The biaxial strain in the (001) plane is varied until the strain normal to the plane of Ga7SbAs6 (I-4m2) lies within 0.200 % of -0.815 %. The strain normal to the plane is obtained with GFN1-xTB in tblite. Only the settings -1.6, -0.8, +0.8 and +1.6 % are available for calculation.

The first run, at -0.8 %, gives 0.807 %. The search has so far given a value that is too high. We used the fact that a crystal that is stretched in a plane usually gets thinner across it to choose the next setting. That setting is +0.8 %. The result is -0.854 %.

The deviation from -0.815 % is within the tolerance. In total, the search took two runs. Interpolating between the runs, the exact target of -0.815 % lies at about +0.762 %.